# Finding the pressure at which Sr2ZrO4 (I4/mmm) reaches a target mean nearest-neighbour distance

At what pressure is the mean nearest-neighbour distance of Sr2ZrO4 (I4/mmm) 2.14 Å, to within 0.01 Å? We find out with PBEsol calculations in VASP 6.6.1. Runs are possible only at 0, 4, 8 and 12 GPa.

We start at 8 GPa and get 2.12 Å. The value so far is too low. Since pressure usually brings the atoms closer together, the next run uses 0 GPa. It gives 2.16 Å. A linear estimate places the target at about 4.0 GPa. Since 4 GPa is the nearest available setting, the next run uses it and gives 2.14 Å. That is within the tolerance. The search ends after three runs.

The following table gives every run, in the order it was made.

\begin{tabular}{lr}
\hline
pressure (GPa) & mean nearest-neighbour distance (Å) \\
\hline
8 & 2.12 \\
0 & 2.16 \\
4 & 2.14 \\
\hline
\end{tabular}